# Crystals that contain magnesium: screening by density

Candidates are 9 crystals that contain magnesium. Want density at 5.293 g/cm³, within 0.070 g/cm³. PBEsol in GPAW, one at a time.

Table of candidates with their known mean atomic mass:

\begin{tabular}{lrr}
\hline
candidate & structure & mean atomic mass (u) \\
\hline
MgZnCd2Te4 & P-42m & 103.11 \\
MgZn2CdTe4 & Pm & 97.23 \\
MgZnTe2 & Cm & 86.22 \\
Mg3ZnSe2S2 & Fmm2 & 45.04 \\
Mg3ZnSiGeO8 & P3m1 & 26.21 \\
MgSn2Br6 & P-31m & 82.35 \\
Mg2CrB6 & P6/mmm & 18.39 \\
MgMn & CsCl type & 39.62 \\
LaMg2Ge2 & P-3m1 & 66.56 \\
\hline
\end{tabular}

We pick using a trend seen before in crystals that contain magnesium. Those with a higher mean atomic mass mostly have a higher density. The trend is not assumed beyond crystals that contain magnesium. Mg3ZnSe2S2 first. Result: 3.201 g/cm³. Too low a result points to a higher mean atomic mass, and MgZnCd2Te4, at 103.11 u, is calculated next, yielding 5.331 g/cm³. So this crystal meets the target of 5.293 g/cm³. Search finished after two runs.